Exercise: which of 14 crystals of four elements has an effective hole mass of 2.130 mₑ, within 0.100 mₑ? The effective hole mass is calculated with r2SCAN in VASP 6.6.1, one candidate at a time. Before these calculations, the crystal structures were relaxed with LDA.

Below, band gap for each candidate, taken from earlier calculations.

<table>
<tr><th>candidate</th><th>structure</th><th>band gap (eV)</th></tr>
<tr><td>YScAlN3</td><td>Imm2</td><td>0.940</td></tr>
<tr><td>ScGa2InO6</td><td>P-6m2</td><td>2.557</td></tr>
<tr><td>ScAl2InO6</td><td>R3</td><td>4.315</td></tr>
<tr><td>YScTa2O8</td><td>C2</td><td>4.321</td></tr>
<tr><td>AlGa5AsP5</td><td>Cm</td><td>0.849</td></tr>
<tr><td>MgZnGe2O6</td><td>R3</td><td>3.907</td></tr>
<tr><td>TiPbBi2O6</td><td>R3</td><td>2.222</td></tr>
<tr><td>Al2Cd3SiO8</td><td>Cm</td><td>1.514</td></tr>
<tr><td>La2Sc2InN5</td><td>C2/m</td><td>0.694</td></tr>
<tr><td>YSc2AlN4</td><td>Pmmm</td><td>0.584</td></tr>
<tr><td>LuScAlN3</td><td>Imm2</td><td>0.748</td></tr>
<tr><td>MgZnSn2O6</td><td>R3</td><td>2.866</td></tr>
<tr><td>Zn2Cd2Te3Se</td><td>R3m</td><td>0.763</td></tr>
<tr><td>Sr2HfTiO6</td><td>P4/m</td><td>2.987</td></tr>
</table>

Earlier results for crystals of four elements show that a larger band gap mostly goes with a larger effective hole mass. This guides the choice.

Candidate 1 is Sr2HfTiO6, which gives 1.221 mₑ. The result is below the target, so we move to a larger band gap and take ScAl2InO6, at 4.315 eV. Result: 1.991 mₑ. This is too low, so a crystal with a larger band gap comes next: YScTa2O8, with a band gap of 4.321 eV. It gives 2.069 mₑ. This is the crystal sought, found after three runs.